Worked exercise: searching crystals of three elements for a given density

We look for a crystal with a density of 8.2 g/cm³, give or take 0.3 g/cm³, among 15 crystals of three elements. The calculations use PBEsol in VASP 6.6.1 and are done for one candidate at a time.

To guide the search, we use the mean atomic mass of each candidate, which is already available:

| candidate | mean atomic mass (u) |
|---|---|
| MgCd3Te4 (P-43m) | 109.0 |
| GeSn2C7 (Imm2) | 39.4 |
| CsKCl2 (R-3m) | 60.7 |
| GeSn4C (Cm) | 93.2 |
| MgHfS3 (P4mm) | 59.8 |
| CdPb4Se5 (I4/mmm) | 133.6 |
| ZrWC2 (R-3m) | 74.8 |
| BaGaAg2 (R-3m) | 105.7 |
| VRuN2 (P-6) | 45.0 |
| Si3SnO8 (P-4m2) | 27.6 |
| GaInS3 (C2/m) | 56.1 |
| HgCdSe2 (P6_3mc) | 117.7 |
| Li5BrCl4 (R-3m) | 25.6 |
| LaRh3B2 (P6/mmm) | 78.2 |
| InFeO3 (P6_3/mmc) | 43.7 |

Among crystals of three elements, a higher mean atomic mass mostly goes with a higher density, according to earlier results. This helps us choose the next candidate. For the first candidate, HgCdSe2, we obtain a density of 6.8 g/cm³. Too low. We therefore choose CdPb4Se5, whose mean atomic mass is higher (133.6 u), and find 8.1 g/cm³. This crystal meets the requirement, and we stop here after two runs.